The shear strain between [110] and [001] required for the mean nearest-neighbour distance of WSi2 (I4/mmm) to reach 2.5913 Å, within a tolerance of 0.0030 Å, is located by a series of rMS-RPBEl runs in VASP. The accessible settings were limited to 0, +1.5, +3 and +4.5 %, and no intermediate values were considered.

An initial run at +4.5 % yields 2.5669 Å. The value from the first run at an extreme setting was found to be too low, which left settings on one side only. +1.5 % was taken next and gave 2.5999 Å. The results at +1.5 % and +4.5 % lie on either side of the target, so +3 % is chosen next. It yields 2.5854 Å. No setting meets the tolerance. The neighbouring settings +1.5 % and +3 % give results either side of the target of 2.5913 Å, but neither lies close enough. The nearer is +3 %, with 2.5854 Å, and a straight line between the two results reaches 2.5913 Å at about +2.4 %.

The following table gives all runs described above, in the sequence in which they were carried out.

| strain (%) | mean nearest-neighbour distance (Å) |
|---|---|
| 4.5 | 2.5669 |
| 1.5 | 2.5999 |
| 3 | 2.5854 |